Which shear strain between [11-20] and [1-100] brings the mean nearest-neighbour distance of SiGe (P6_3mc) to 2.4118 Å, give or take 0.0008 Å? The answer comes from PBE calculations in GPAW. Results are available for 0, +1.5, +3 and +4.5 %, and nowhere in between.

The search opens with a run at 0 %, which gives 2.4221 Å. Starting from an end of the range produced a value that was too high, so all remaining candidates lie on one side. Next in line is +3 %, with a result of 2.4142 Å. A straight line through the last two runs reaches the target at about +3.9 %. The nearest available setting is +4.5 %, which gives 2.4101 Å. Between +3 % and +4.5 %, two neighbouring settings, the results bracket 2.4118 Å, but neither is within the tolerance. +4.5 % is the nearer of the pair and gives 2.4101 Å. Drawing a straight line between the two results suggests that the target would be reached at about +3.9 %.